Calculations with r2SCAN (VASP) were used to establish which pressure brings the mean nearest-neighbour distance of Mg2Si (antifluorite) to 2.7100 Å, with a tolerance of 0.0020 Å. Only the settings 0, 1, 2 and 3 GPa were accessible in the calculations.

A value of 2.7400 Å is obtained in the first run, at 0 GPa.

The value obtained so far is too high. Since pressure usually brings the atoms closer together, the next run uses 1 GPa, which gives 2.7251 Å.

A straight line through the last two runs reaches the target at about 2.0 GPa. The nearest available setting is 2 GPa, which gives 2.7112 Å.

The result meets the target of 2.7100 Å within the tolerance, which ends the search.